**CuScO2 (R-3m): reaching a target lattice parameter c by varying the share of Cu replaced by Ag**

We want to find the share of Cu replaced by Ag at which the lattice parameter c of CuScO2 (R-3m) reaches 18.4326 Å, within 0.0700 Å. To answer this, we run HSE06 calculations in VASP 6.6.1. Only the following settings can be computed: 0, 25, 50, 75 and 100 %.

A first run at 25 % gives a value of 17.4657 Å. That lies below the target. To see which direction helps, we add a run at 75 %, and obtain 18.2001 Å. A straight line through the last two runs reaches the target at about 91 %. The nearest setting available is 100 %, which gives 18.5654 Å. Since the neighbouring settings 75 % and 100 % give results on either side of the target of 18.4326 Å, and both fall outside the tolerance, the search cannot succeed with the settings available. The nearer result belongs to 100 %, at 18.5654 Å. Linear interpolation between the two suggests a setting of about 91 %.